We look for the share of Cd replaced by Hg at which the density of ZnCdSe2 (R3m) reaches 5.26 g/cm³, within 0.06 g/cm³, using PBE in the unnamed plane-wave code. We can run at 0, 25, 50, 75 and 100 % only.

We start at 25 % and obtain 5.57 g/cm³. This lies above the target. A second run at 75 % sets the direction and gives 6.21 g/cm³. A straight line through the last two runs reaches the target at about 1 %. The nearest available setting is 0 %, which gives 5.25 g/cm³. That is close enough to the target of 5.26 g/cm³, and the search stops here.

Each of the runs just described is listed below, in the order in which it was made.

| share replaced (%) | density (g/cm³) |
|---|---|
| 25 | 5.57 |
| 75 | 6.21 |
| 0 | 5.25 |